The question addressed here is at which share of Ti replaced by Pd the lattice parameter c of TiO2 (I4_1/amd) comes to 9.5184 Å, allowing a deviation of 0.0100 Å. Calculations with r2SCAN, run in the unnamed code, are used to answer it. Because runs are possible only at 0, 5.56, 10 and 25 %, any setting outside this list lies beyond what the data set can address.

The search begins at 5.56 %, where the result is 9.5467 Å. The result is too high, but one run cannot show which way the setting should change, so the next calculation is done at 0 %. It gives 9.5835 Å. According to a linear estimate based on the last two runs, the target is reached at about 9.8 %. The nearest available setting is 10 %, where the result is 9.5197 Å. This meets the target of 9.5184 Å within the tolerance, and the search stopped after three runs in total.